Among crystals of space group P-3m1, one crystal with the wanted volume per atom

Here, 12 crystals of space group P-3m1 are candidates for a volume per atom of 9.74 Å³, with a tolerance of 1.00 Å³. Their volumes per atom are calculated singly with PBE, run in the unnamed code, until one fits. The table below gives the known mean atomic mass of every candidate.

| candidate | mean atomic mass (u) |
|---|---|
| Nb2Cl3 | 58.43 |
| TiW2N3 | 76.26 |
| SiTe | 77.84 |
| In3Bi2 | 152.48 |
| Si2B2C | 17.96 |
| Sn3Br2 | 103.19 |
| Al3P2 | 28.58 |
| Si2PbO3 | 51.89 |
| Si3As2 | 46.82 |
| SnC2 | 47.58 |
| Ta3TeH2 | 112.08 |
| Ru2C5 | 37.46 |

Among crystals of space group P-3m1, previous calculations indicate that a higher mean atomic mass usually goes with a larger volume per atom. This trend informs which candidate to examine next.

The first candidate is Ru2C5, whose volume per atom comes out as 12.93 Å³. The result exceeds the target, and the search turns to a lower mean atomic mass. The choice is Al3P2, at 28.58 u, which yields 17.48 Å³. Here the rule of thumb fails: Al3P2 moves the result away from the target, showing that the mean atomic mass does not tell the whole story. The search carries on. With the value above the target, Si2B2C is chosen for its lower mean atomic mass of 17.96 u. Its result is 10.74 Å³. This is the crystal the search was meant to find, and it took three runs to reach it.